Our target is a volume per atom of 12.66 Å³ for KNbO3 (R3m), within 0.02 Å³. We vary the pressure and calculate each setting with PBEsol in VASP 6.6.1. We treat the settings as a discrete list: 0, 2, 4 and 6 GPa. A run at any value outside this list is not possible.

We start with 0 GPa and obtain 12.83 Å³. So far the result is too high. We know that pressure lowers the volume per atom. This points us to 4 GPa, and the run there gives 12.50 Å³. A linear estimate from the last two runs points to about 2.1 GPa. We run at 2 GPa, the closest setting we have, and get 12.65 Å³. The result matches 12.66 Å³ within the tolerance, which ends the search.